Among 13 yttrium-doped crystals that contain oxygen, find one with a change in volume per atom of 4.6 % to within 0.2 %. Each candidate needs its own PBEsol calculation in the unnamed plane-wave code. Each candidate's distance to the site's neighbours is already known from earlier work. Here they are.

```
candidate   crystal structure                     defect  mean distance to neighbours (Å)
BaTiO3                   Amm2  Y-doped, cell of 40 atoms                           2.7344
LaAlO3                   R-3c  Y-doped, cell of 40 atoms                           2.6359
BaCaW2O8                  I-4  Y-doped, cell of 48 atoms                           2.4107
CaSc2O4                  Cmcm  Y-doped, cell of 42 atoms                           2.3241
TiSnPb2O6                P4mm  Y-doped, cell of 40 atoms                           2.2307
LaCO                     C2/m  Y-doped, cell of 24 atoms                           2.2953
SrTaNO2                  C2/m  Y-doped, cell of 40 atoms                           2.7875
MgO2                     Pa-3  Y-doped, cell of 48 atoms                           2.2392
Mg2Zn3CdO6                 Cm  Y-doped, cell of 36 atoms                           2.1277
SrO2                     Cmcm  Y-doped, cell of 36 atoms                           2.3667
SrTiO3       cubic perovskite  Y-doped, cell of 40 atoms                           2.1127
CaSO4                    Cmcm  Y-doped, cell of 48 atoms                           2.4537
MgZn2O3                    Cm  Y-doped, cell of 36 atoms                           2.1371
```

For yttrium-doped crystals that contain oxygen, earlier results link distance to the site's neighbours and change in volume per atom. Where the distance to the site's neighbours is larger, the change in volume per atom is mostly smaller. That steers the search. First up is Y-doped LaCO, with a result of -2.3 %. This is below the target. Next comes Y-doped SrTiO3, whose distance to the site's neighbours is smaller: 2.1127 Å. It gives 4.6 %. So this crystal is the one sought. We stop here.